Finding the strain along [010] under uniaxial stress that gives PbZrO3 (Amm2) the wanted uniaxial stress

My target is a uniaxial stress of -2.6 GPa for PbZrO3 (Amm2), with a tolerance of 0.3 GPa. I vary the strain along [010] under uniaxial stress and calculate each setting with PBEsol in VASP. For this question I am limited to the settings -1.5, -0.75, +0.75 and +1.5 %, and I cannot place runs between them.

My first calculation was at +0.75 %. The result is 1.3 GPa. The value so far was too high. Since more stretching needs more tensile stress, I moved to -1.5 %, on the side this points to, and obtained -2.7 GPa. With that, the target of -2.6 GPa is met within the tolerance, after two runs in total. An interpolation between the runs places the setting for exactly -2.6 GPa near -1.444 %.